# Search over biaxial strain in the (0001) plane for a given maximum zone-centre phonon frequency without LO shift of Mn2SeS (R-3m)

Which biaxial strain in the (0001) plane brings the maximum zone-centre phonon frequency without LO shift of Mn2SeS (R-3m) to 231.38 cm⁻¹, within 1.00 cm⁻¹? Calculations with PBEsol, done in VASP, settle this. Calculations can be done at 0, +1.5, +3 and +4.5 % and at no other setting.

The first run, at 0 %, gives 252.41 cm⁻¹. The first run used a setting at one end of the range. Its value was too high. Only settings on one side remain. The next run uses +3 %. It gives 237.21 cm⁻¹.

A linear estimate from the last two runs gives about +4.2 %. The run is made at +4.5 %, the nearest setting. Result: 230.80 cm⁻¹. The result is close enough to the target. No further run is needed.